**Finding the pressure at which Ga2S3 (Imm2) reaches a target mean nearest-neighbour distance**

Using SIESTA 5.4.2 with WC, we search for the pressure that gives Ga2S3 (Imm2) a mean nearest-neighbour distance of 2.244 Å, accepting any result within 0.001 Å of this value. Only the settings 0, 2, 4 and 6 GPa are admissible in the runs, which means that the search proceeds over these values alone.

Starting at 0 GPa, we obtain 2.265 Å.

As the current result is too high and pressure usually brings the atoms closer together, the search continues on the side this indicates, with 4 GPa. That run gives 2.244 Å.

This lies within the tolerance around the target of 2.244 Å, so the search ends here after two runs.